Which of 9 crystals that contain oxygen reaches a band gap of 0.72 eV, within 0.08 eV? Each candidate is calculated in turn with PBE in VASP.

Earlier calculations supply the formation energy of the candidates, which the table below collects.

| candidate | formation energy (eV/atom) |
|---|---|
| AlBiO3 (R32) | −1.878 |
| MgCuO2 (P4/mmm) | −1.613 |
| InCuO (C2/m) | −0.451 |
| Li2NbFe3O8 (R-3m) | −1.739 |
| KMgZn3AsO3 (Amm2) | −1.120 |
| Lu2SiGeO7 (Pm) | −2.933 |
| CaFeSO (Pmmm) | −1.315 |
| InAgO (Cmme) | −0.324 |
| ZrWO5 (P1) | −2.634 |

For crystals that contain oxygen, earlier results show that a higher formation energy mostly goes with a smaller band gap, and this guides the choice.

For CaFeSO, the first candidate, the band gap comes out as 0.00 eV. This result is too low, so a crystal with a lower formation energy is taken next: AlBiO3, with a formation energy of −1.878 eV/atom. It gives 1.30 eV. The last two results, joined by a straight line, point to a formation energy of about −1.627 eV/atom. Of the remaining crystals, MgCuO2, with −1.613 eV/atom, is closest and gives 0.00 eV. Drawn through the last two results, a straight line meets the target at a formation energy of about −1.760 eV/atom. Nearest among those left is Li2NbFe3O8, at −1.739 eV/atom. It yields 0.00 eV. The search ends here. Its guiding rule and the values found so far require a formation energy between −1.878 eV/atom and −1.739 eV/atom, a range that none of the untried candidates occupies. The closest value, 1.30 eV, was found for AlBiO3.